Which isotropic strain gives Zr (hcp) the wanted pressure

To find the isotropic strain at which the pressure of Zr (hcp) is 11.5 GPa, within 0.8 GPa, I ran a series of calculations with LDA in the unnamed code. Runs are possible only at -3, -2.5, -2, -1.5, -1, -0.5, +0.5, +1, +1.5, +2, +2.5 and +3 %, so that is the set of settings to choose from.

To begin with I tried +2.5 %, which gave -6.8 GPa.

Since the value was too low and compressing the lattice raises the pressure, the sensible next step was +1.5 %. It gave -4.3 GPa.

The change was in the right direction, only too small, so I moved further to +1 %. That gave -2.9 GPa.

A linear estimate from the last two runs gives roughly -4.14 %, and since -3 % is the nearest available setting, I ran that and obtained 11.0 GPa.

Since this lies within the tolerance, the search was complete after four runs.